The task was to find the thickness of a film with (11-20) faces that brought the band gap of Al2AsP (P3m1) to 1.80 eV, within 0.03 eV. Calculations were done with PBE in CP2K. All structures had first been relaxed with PBEsol. The search was limited to the settings for which runs were possible, namely 3.9, 7.9, 11.8 and 15.7 Å.

We started at 15.7 Å, which gave 1.58 eV.

With the first run at one end of the range and its value too low, the remaining settings all lay on one side. We ran 7.9 Å next and obtained 1.79 eV. That result lay close enough to the target of 1.80 eV, so no further runs were made.